Screening films with (0001) faces by work function

The task: find, among 13 films with (0001) faces, a crystal whose work function is 4.746 eV, within 0.100 eV. Each candidate gets its own PBE calculation in SIESTA 5.4.2.

Previous calculations supply the mean nearest-neighbour distance for all candidates, which the table shows.

| candidate | crystal structure | film | mean nearest-neighbour distance (Å) |
|---|---|---|---|
| Zr3N2(0001) | R-3c | 7.8 Å | 2.16 |
| ScCd3(0001) | – | 7 Å, Cd at the surface | 3.08 |
| Cu(0001) | hcp | 10.3 Å | 2.55 |
| Ca2LaY(0001) | – | 9 Å, Ca at the surface | 3.55 |
| TiNb(0001) | – | 9 Å, Nb at the surface | 2.91 |
| TiAg(0001) | – | 9 Å, Ag at the surface | 2.82 |
| La3Y(0001) | – | 9 Å, La at the surface | 3.66 |
| Rh3W(0001) | P6_3/mmc | 10.8 Å | 2.62 |
| Li2Mg15Ag3(0001) | – | 12 Å, Li at the surface | 3.03 |
| Zr3Hf(0001) | P6_3/mmc | 5.1 Å | 2.93 |
| In(0001) | R-3m | 5.7 Å | 3.35 |
| Sn3F(0001) | – | 12 Å, H-capped, F at the surface | 2.42 |
| Ni3S2(0001) | R32 | 9.3 Å | 2.23 |

Among films with (0001) faces, a larger mean nearest-neighbour distance mostly goes with a smaller work function, according to earlier results. This guides our next pick. We begin the search with Li2Mg15Ag3(0001) and obtain 3.390 eV. We need a higher value, so we choose Cu(0001), with a smaller mean nearest-neighbour distance of 2.55 Å. Its result is 4.724 eV. With this crystal the search is complete after two runs, since it is the one we are looking for.